Calculations with r2SCAN+rVV10, carried out in VASP, are used to find the pressure that brings the density of ReSnS4 (P2/m) to 6.20 g/cm³, within 0.03 g/cm³. Of all possible settings, only 0, 2, 4 and 6 GPa are covered by calculations.

At 0 GPa, the starting point, the result is 5.92 g/cm³. At this point the value is too low. From physics, pressure raises the density, so 4 GPa comes next, with a result of 6.41 g/cm³. Drawing a straight line through the two latest results puts the target near 2.3 GPa. At 2 GPa, the nearest setting, the result is 6.20 g/cm³. With that, the result lies within the tolerance, and the search stops after three runs.